The biaxial strain in the (10-10) plane required for the band gap of ZnSiN2 (P3m1) to reach 0.62 eV, within a tolerance of 0.01 eV, is located by a series of PBEsol runs in VASP. Runs could be performed at -1, 0, +1 and +2 % only.

At 0 %, a value of 0.72 eV is obtained. The result is too high. Since a single run does not indicate which direction to take, a further calculation at +2 % is made, yielding 0.52 eV. A linear estimate from the last two runs places the target near +1.0 %, so the closest available setting, +1 %, is used next and yields 0.62 eV. The tolerance is therefore satisfied, and the search was completed after three runs.